The task is to find, among 9 crystals that contain iron, one whose degree of spin polarisation near the Fermi level equals 63.0 % within 1.0 %. Calculations with LDA in PySCF are done one candidate at a time. Each structure had first been relaxed with a different method, PBEsol. The mean atomic mass requires no new calculation. The table shows it for every candidate.

```
candidate   structure  mean atomic mass (u)
FeCo        CsCl type                    57
Fe2NiPt          Pmmm                    91
FePd            P-3m1                    81
Fe3Pt      Cu3Au type                    91
FePt           P4/mmm                   125
FeCo3      Cu3Au type                    58
FeO          P4_2/mmc                    36
FeRh        CsCl type                    79
Fe3Ge      Cu3Au type                    60
```

The choice is guided by a trend. For crystals that contain iron, those with a higher mean atomic mass mostly show a lower degree of spin polarisation near the Fermi level.

The first candidate is FeO. Its degree of spin polarisation near the Fermi level comes out as 70.3 %.

The result lies above the target. We therefore turn to a crystal with a higher mean atomic mass: FeCo, at 57 u. Its value is 62.4 %.

With this result the target is met. The search ends here.